### Finding the biaxial strain in the (010) plane that gives NdTaO4 (P2/c) the wanted mean nearest-neighbour distance

I looked for the biaxial strain in the (010) plane at which NdTaO4 (P2/c) has a mean nearest-neighbour distance of 2.009 Å, within 0.001 Å. The runs used PET-OMat-S in UPET 0.3.1. We can only run it at -2, -1, 0, +1 and +2 %.

The starting point was -1 %, which gave 2.002 Å. The value so far is too low. We know that stretching a crystal usually moves its atoms apart. So I tried +1 % next. It gives 2.015 Å.

From the last two runs, a linear estimate gives roughly +0.1 %. So I ran 0 %, the nearest setting. That gave 2.009 Å. This lies within the tolerance of the target. The search took three runs.

All runs are in the table below, first to last.

| strain (%) | mean nearest-neighbour distance (Å) |
|---|---|
| -1 | 2.002 |
| 1 | 2.015 |
| 0 | 2.009 |